The Young's modulus of crystals that contain zinc and the selection of a candidate

Which of 10 crystals that contain zinc has a Young's modulus of 118 GPa, within 3 GPa, is settled here by calculating the candidates one after another with SevenNet-0+D3(BJ) in SevenNet. Earlier calculations give the volume per atom of each candidate, as listed below.

| candidate | volume per atom (Å³) |
|---|---|
| Mg3Zn4CdO8 (Pm) | 12.5 |
| Zn4SiSnO8 (F-43m) | 10.9 |
| Sr2ZnTeO6 (C2/m) | 12.7 |
| ZnSnO2 (I4mm) | 16.0 |
| ZnCdSiGeO6 (R3) | 10.4 |
| Zn2BeCdTe2Se2 (Cmm2) | 25.0 |
| ZnO (wurtzite) | 12.2 |
| ZnAl2Se2S2 (Cmm2) | 21.8 |
| Zn5SeS4 (Imm2) | 20.1 |
| Sr2ZnBiP (P2_1/m) | 30.3 |

Within crystals that contain zinc, earlier results show that the Young's modulus is mostly lower where the volume per atom is larger. This tendency guides the selection.

For Sr2ZnBiP, the first candidate, the Young's modulus comes out as 35 GPa.

Too low a result points to a smaller volume per atom, and Sr2ZnTeO6, at 12.7 Å³, is calculated next, yielding 98 GPa.

To bring the value up, the next candidate is ZnCdSiGeO6, whose volume per atom is smaller at 10.4 Å³. The result is 138 GPa.

The last two results, joined by a straight line, point to a volume per atom of about 11.6 Å³. With 12.2 Å³, ZnO comes closest of the remaining candidates. Its result is 101 GPa.

From a straight line through the last two points, a volume per atom of about 11.4 Å³ should meet the target. The nearest candidate left is Zn4SiSnO8, at 10.9 Å³, giving 118 GPa.

This crystal is therefore the one that was sought.